Target c-axis Drude plasma energy for HfB2 (P6/mmm), varying the strain along [0001] under uniaxial stress

For HfB2 (P6/mmm), the strain along [0001] under uniaxial stress is varied until the c-axis Drude plasma energy is 4.382 eV within 0.005 eV. Each run is a PBEsol calculation in the unnamed plane-wave code. Runs are possible only at -2.4, -1.6, -0.8 and 0 %.

At 0 % the result is 4.475 eV. -1.6 % comes next, because the first run, made at an extreme setting, gave too high a value and left settings on one side only. Result: 4.424 eV.

Drawing a straight line through the last two results puts the target near -2.92 %. Next run at -2.4 %, the nearest available, gives 4.382 eV. Target reached within the tolerance after three runs, so no further runs are needed.